The mean nearest-neighbour distance of LaPd2 (P6/mmm) depends on the biaxial strain in the (0001) plane. We seek the setting that gives 2.8347 Å, within 0.0040 Å, using calculations with PET-OMat-S in UPET. Only the settings -2, -1, 0, +1 and +2 % may be used for runs. Intermediate values are not accessible.

The first run, at +2 %, gives 2.8736 Å. Because stretching a crystal usually moves its atoms apart, a result that is too high tells us on which side of the current setting to look. The next run uses 0 % and yields 2.8341 Å. This value is close enough to 2.8347 Å, and the search is complete after two runs. For reference, interpolation between the runs gives about +0.03 % as the setting for exactly 2.8347 Å.